# Looking among crystals that contain tin for one with the wanted band gap

Using TASK in GPAW, the band gap of 10 crystals that contain tin is calculated one at a time until one comes to 0.8 eV, within 0.1 eV. The structures used here come from an earlier relaxation with HSE06, not with the method used for these values. The table below gives the known mean atomic mass of each candidate.

```
candidate         structure  mean atomic mass (u)
SnS2                  I-42d                  60.9
MgSnO3     cubic perovskite                  38.2
BaSnO3     cubic perovskite                  60.8
SnPbSe2                 R3m                 121.0
SnSeS            I2_12_12_1                  76.6
Ca2SnO4              I4/mmm                  37.6
ZnSnAs2               I-42d                  83.5
SnPb5Se6               C2/m                 135.7
SnPbTe2                 R3m                 145.3
ZrSnPb2O6              Pmm2                  72.0
```

In earlier results for crystals that contain tin, the ones with a higher mean atomic mass were mostly the ones whose band gap was smaller, and that guided the order of the search. The first candidate was ZrSnPb2O6, with a band gap of 4.1 eV. Too high, so the search moved to a higher mean atomic mass. The next candidate, SnPbTe2 with 145.3 u, gave 0.9 eV. Since that is close enough to 0.8 eV, this crystal is the one the search was meant to find, and the search ends after two runs.